# Screening sulfur-doped crystals that contain tellurium for a given change in volume per atom

The aim is to find, among 15 sulfur-doped crystals that contain tellurium, one with a change in volume per atom of 0.870 % (tolerance 0.050 %). Each candidate is calculated in turn with rVV10 in the unnamed plane-wave code.

The distance to the site's neighbours of each candidate is known from earlier calculations and listed below.

```
candidate   crystal structure                     defect  mean distance to neighbours (Å)
GeBi2Te4                 R-3m  S-doped, cell of 28 atoms                           2.8145
As2Te3                   R-3m  S-doped, cell of 35 atoms                           3.1592
InSiTe3                 P-31m  S-doped, cell of 30 atoms                           2.1534
GeBi4Te7                P-3m1  S-doped, cell of 36 atoms                           2.8191
WMoTe2Se2                P3m1  S-doped, cell of 36 atoms                           2.4558
Sb2Te2Se                 R-3m  S-doped, cell of 65 atoms                           3.0263
Pt5Te2Se8                C2/m  S-doped, cell of 30 atoms                           2.4770
WMo2Te4Se2               P3m1  S-doped, cell of 63 atoms                           2.4312
WMo3Te4Se4               P3m1  S-doped, cell of 36 atoms                           2.4402
ZrHfTe2Se2               P2/m  S-doped, cell of 24 atoms                           2.5670
Bi3SbTe5Se                R3m  S-doped, cell of 40 atoms                           2.8370
WMoTe4                  P-6m2  S-doped, cell of 24 atoms                           2.4539
ScGe2SbTe5               P3m1  S-doped, cell of 36 atoms                           2.7075
BiTe                    P-3m1  S-doped, cell of 36 atoms                           2.8465
SbAs3Te6               P2_1/m  S-doped, cell of 40 atoms                           2.7003
```

Among sulfur-doped crystals that contain tellurium, a larger distance to the site's neighbours has mostly gone with a larger change in volume per atom in earlier results. The choice follows this.

The first candidate is S-doped BiTe, with a change in volume per atom of -1.097 %. Too low. Next is S-doped As2Te3, with the larger distance to the site's neighbours of 3.1592 Å, giving 0.890 %. That matches 0.870 % within tolerance, and this crystal is the one looked for, found after two runs.